I wanted to know at which share of Hf replaced by Sn the density of ZrHfS4 (P2/m) reaches 4.65 g/cm³, within 0.04 g/cm³. I answered this with calculations using PET-MAD-S 1.6+D3(BJ) in UPET 0.3.1. The answer has to come from runs at 0, 25, 50, 75 and 100 %, as I cannot run at any other setting.

A first calculation at 100 % gives 4.07 g/cm³. At the extreme setting used first, the result was too low. I therefore turned to the remaining side and ran 75 %, which gives 4.26 g/cm³.

A straight line through the last two runs reaches the target at about 24 %. The nearest setting available is 25 %, which gives 4.67 g/cm³. The run at 25 % gives 4.67 g/cm³ and meets the target of 4.65 g/cm³, after three runs.